At which share of In replaced by Ga does the volume per atom of InAs (zinc blende) come to 24.166 Å³, within 0.300 Å³? This is answered by optB88-vdW calculations carried out in CP2K 2026.2. The settings available for runs are limited to 0, 25, 50 and 100 %.

The first run, at 0 %, gives 29.998 Å³.
A result above the target was obtained at the very first setting, which lay at one end of the range. Only one direction was therefore left open, and 25 % was run next, giving 28.475 Å³.
From a straight line through the last two results, the target is expected at about 96 %. The run at 100 %, the nearest possible, gives 24.109 Å³.
This is within the tolerance, and the search ends.